Among 8 crystals with the zinc-blende structure, we look for a band gap of 5.7 eV within 0.1 eV, calculating one candidate after another with mBJ in VASP. Before these calculations, all structures were relaxed with a different method, PBE. We start from the mean atomic mass of each candidate, already available and shown below.

```
candidate  mean atomic mass (u)
InN                       64.41
HgTe                     164.09
GaN                       41.87
BN                        12.41
AlAs                      50.95
TiC                       29.94
CdSe                      95.69
SiC                       20.05
```

The choice is guided by earlier results for crystals with the zinc-blende structure: where the mean atomic mass is higher, the band gap is mostly smaller.

First, InN: the result is 0.5 eV. Since the value is below the target, we turn to BN, with a lower mean atomic mass of 12.41 u. It returns 5.8 eV. That meets the target of 5.7 eV within the tolerance. The search ends here, after two runs.